Which of the crystals of space group Cm reaches a chosen minimum direct gap

This section searches 9 crystals of space group Cm for a minimum direct gap of 1.206 eV, with a tolerance of 0.080 eV. We compute the minimum direct gap of one candidate after another with PBEsol in VASP 6.6.1. The following table gives, for every candidate, the volume per atom known from earlier calculations.

\begin{tabular}{lr}
\hline
candidate & volume per atom (Å³) \\
\hline
Zn10TeSe8S & 22.59 \\
Ta2BiPS4O4 & 18.92 \\
LaY3Si6N8O6 & 11.96 \\
Si5SnC6 & 11.20 \\
Y2Al3GaN6 & 12.70 \\
Al6AsN5 & 12.00 \\
InBiO3 & 15.95 \\
Pt4Se3S5 & 21.61 \\
ScGa2B3N6 & 8.88 \\
\hline
\end{tabular}

The choice of the next candidate follows a trend seen in earlier results for crystals of space group Cm: a larger volume per atom mostly comes with a smaller minimum direct gap.

1. The first candidate is Al6AsN5, and its minimum direct gap comes out as 1.060 eV.
2. Too low a value calls for a smaller volume per atom. With 11.20 Å³, Si5SnC6 fits, and its calculation yields 1.158 eV.

This is the crystal the search looks for, and the search ends after two runs.